At what biaxial strain in the (001) plane does the minimum direct gap of CdO (rock salt) reach 1.26 eV, within 0.01 eV? Calculations with LAK in VASP are used to answer this. Results can be obtained at -1.6, -0.8, 0 and +0.8 % and at no other setting.

The initial run is made at 0 % and gives 1.32 eV.
Since the result is too high and its trend with the setting is not yet known, a further run follows at -0.8 %, with 1.33 eV.
Since the last step made matters worse, the setting is moved the other way, to +0.8 %, where the result is 1.26 eV.
That result lies within the tolerance, and the search is complete.

Table of runs, in order of execution:

| strain (%) | minimum direct gap (eV) |
|---|---|
| 0 | 1.32 |
| -0.8 | 1.33 |
| 0.8 | 1.26 |